The task is to find, among 10 crystals that contain gallium, a crystal with a band gap of 2.130 eV, give or take 0.100 eV. Calculations with LDA, carried out in Quantum ESPRESSO, are made for one candidate after another. Before these calculations, the crystal structures had been relaxed with a different method, namely PBE.

The mean atomic mass is already known for every candidate, and the table below lists it.

```
candidate           mean atomic mass (u)
Al2Ga3N5 (I-4m2)                    33.3
GaNi3 (Cu3Au type)                  61.5
Al2GaInO6 (Cm)                      33.5
GaInSbAs (P3m1)                     95.3
GaS (NiAs type)                     50.9
Ga5As2P3 (R3m)                      59.1
MgGaInO4 (Imma)                     39.0
GaPO4 (I-4)                         27.4
Ga2O3 (Ia-3)                        37.5
Al2GaAs3 (I-4m2)                    58.1
```

The choice of candidates is guided by what earlier results show for crystals that contain gallium, namely that those with a higher mean atomic mass mostly have a smaller band gap.

Taking GaS first, we obtain 0.000 eV. Because the last value is too low, the next candidate should have a lower mean atomic mass. Al2Ga3N5, at 33.3 u, is chosen and yields 2.310 eV. A straight line through the last two results puts the target at a mean atomic mass of about 34.7 u. Of the candidates left, Al2GaInO6 comes nearest, at 33.5 u, and it gives 2.541 eV. With Al2GaInO6, the value moved away from the target rather than toward it. This shows that the mean atomic mass is not the only factor, and the search goes on. Being above the target, the result points toward a higher mean atomic mass, so we calculate MgGaInO4 (39.0 u) and find 1.983 eV. If the last two results are joined by a straight line, the target falls at a mean atomic mass of about 37.6 u. The nearest candidate still available is Ga2O3, at 37.5 u, with a result of 2.146 eV. Because this result meets the target of 2.130 eV within the tolerance, this crystal is the one the search was after.